The goal is a Debye temperature of 147 K, within 10 K. The candidates are 11 crystals of space group Pm-3m that contain sulfur. We compute them one by one using PBE in VASP.

Earlier calculations already give the mean nearest-neighbour distance for each candidate. The table shows them.

| candidate | mean nearest-neighbour distance (Å) |
|---|---|
| Rb8Se3S | 3.4547 |
| Na8S3O | 2.6551 |
| Na8SeS3 | 2.8666 |
| Cd4SeS3 | 2.7825 |
| K8SeS3 | 3.2548 |
| Li8SeS3 | 2.4926 |
| Ge4TeS3 | 2.8091 |
| Sr4SeS3 | 3.0625 |
| Ca4S3O | 2.7738 |
| Pb4Te3S | 3.2226 |
| Rb8SeS3 | 3.4139 |

Earlier results for crystals of space group Pm-3m that contain sulfur show a trend. Those with a larger mean nearest-neighbour distance mostly have a lower Debye temperature. We use this to guide the choice.

1. First up is Pb4Te3S, which gives 184 K.
2. The result is too high, so the next mean nearest-neighbour distance should be larger. K8SeS3 has 3.2548 Å. It gives 223 K.
3. That is a step back. K8SeS3 moved away from the target, against the trend. So the mean nearest-neighbour distance alone does not decide it. Being above the target, the result points toward a larger mean nearest-neighbour distance, so we calculate Rb8Se3S (3.4547 Å) and find 142 K.

This meets 147 K within the tolerance. So the search has found its crystal.